**Screening crystals of three elements for a wanted minimum direct gap**

Question: which of 10 crystals of three elements has a minimum direct gap of 1.4 eV, within 0.1 eV? The minimum direct gap is calculated for one candidate at a time, with SCAN in GPAW 26.7.0.

The table below gives the formation energy of the candidates as found in earlier calculations.

<table>
<tr><th>candidate</th><th>formation energy (eV/atom)</th></tr>
<tr><td>In2SiF6 (Fm-3m)</td><td>-2.6861</td></tr>
<tr><td>Y2Se2S (P-6m2)</td><td>-1.9910</td></tr>
<tr><td>ZrPtGe (half-Heusler)</td><td>-1.3378</td></tr>
<tr><td>Cd2TeSe (P3m1)</td><td>-0.5717</td></tr>
<tr><td>Si6GeSn (P-42m)</td><td>0.0916</td></tr>
<tr><td>ScCuS2 (P3m1)</td><td>-1.5301</td></tr>
<tr><td>LiGaS2 (R-3m)</td><td>-1.0440</td></tr>
<tr><td>GaCuS2 (I-42d)</td><td>-0.7049</td></tr>
<tr><td>SrMg2As2 (P-3m1)</td><td>-1.1153</td></tr>
<tr><td>LiScS2 (R-3m)</td><td>-2.0813</td></tr>
</table>

For crystals of three elements, earlier results link a higher formation energy with a smaller minimum direct gap in most cases. Candidates are picked with this in mind.

First candidate: LiScS2, with a minimum direct gap of 2.9 eV.

To bring the value down, LiGaS2 is chosen (formation energy -1.0440 eV/atom, higher). Result: 2.0 eV.

The last two results, joined by a straight line, point to a formation energy of about -0.3525 eV/atom. Taking Cd2TeSe, at -0.5717 eV/atom, gives 0.6 eV.

Drawing a straight line through the two latest points gives a formation energy of roughly -0.8416 eV/atom. GaCuS2, with -0.7049 eV/atom, is nearest and yields 1.1 eV.

Nothing found. The rule and the results so far put the wanted formation energy between -1.0440 eV/atom and -0.7049 eV/atom. No candidate left untried lies in that window. Nearest was GaCuS2, at 1.1 eV.